Searching among crystals of three elements for a crystal with a chosen Debye temperature

Target for this search: a Debye temperature of 175.23 K, within 20.00 K, among 14 crystals of three elements. Candidates are calculated in turn with MACE-MPA-0 in MACE. From earlier calculations, mean nearest-neighbour distance is already known for each candidate:

| candidate | mean nearest-neighbour distance (Å) |
|---|---|
| TaNb4C5 (C2/m) | 2.235 |
| TaNbP2 (Imm2) | 2.515 |
| Ac2ZnSn (Heusler) | 3.484 |
| PdPt3Se8 (R-3) | 2.566 |
| Ga3InN4 (Cm) | 1.982 |
| SrHfO3 (cubic perovskite) | 2.242 |
| InCu6Sn (P-6m2) | 2.637 |
| Cs6I4O (R-3c) | 3.280 |
| NbCo2Ru (P4/mmm) | 2.643 |
| GaIn2Te3 (Immm) | 3.074 |
| Ta2NbSb (Ama2) | 2.723 |
| TiWO5 (Pmn2_1) | 1.845 |
| Ga2SbP (P-4m2) | 2.480 |
| Zr3Mo2Si3 (P6_3/mcm) | 2.681 |

Guiding the choice is a rule from earlier results for crystals of three elements: as mean nearest-neighbour distance rises, Debye temperature mostly falls.

The first candidate is Zr3Mo2Si3, with a Debye temperature of 445.62 K. Since the result is above the target, Ac2ZnSn is chosen next for its larger mean nearest-neighbour distance of 3.484 Å. Its result is 127.55 K. Joining the last two results by a straight line gives a mean nearest-neighbour distance of about 3.364 Å. Cs6I4O, with 3.280 Å, is nearest among those left and yields 102.10 K. The result for Cs6I4O moved away from the target, against the rule of thumb, so mean nearest-neighbour distance is not all that counts. The search goes on. Since the result is too low, GaIn2Te3 is chosen next for its smaller mean nearest-neighbour distance of 3.074 Å, and it gives 179.52 K. The search is complete after four runs, since this crystal meets the target.